The question is at which share of Ga replaced by Al the formation energy of Ga2TeS2 (I4_1md) reaches −0.58 eV/atom, within 0.01 eV/atom. We answer it with PBEsol calculations in GPAW 26.7.0. For this question, only the settings 0, 25, 50, 75 and 100 % are open to us in the runs.

The first run, at 50 %, gives −0.71 eV/atom. The result lies below the target. Since one run gives no direction, we probe at 0 % and get −0.57 eV/atom. Since this value is within the tolerance, we stop here, after two runs.